For InAgPCl (P3m1), the density is to reach 4.33 g/cm³, within 0.01 g/cm³. The biaxial strain in the (10-10) plane needed for this is found with PBE calculations in VASP. Runs are available only at 0, +1.5, +3 and +4.5 %.

At 0 %, the first run gives 4.41 g/cm³. So far the value is too high. It is known that stretching a crystal usually lowers its density. The search therefore moves to +3 %, which gives 4.25 g/cm³. By a linear estimate from the last two runs, the target lies at about +1.5 %. The next run is at +1.5 %, the closest setting. It gives 4.33 g/cm³. With this, the target is reached. Three runs were needed in total.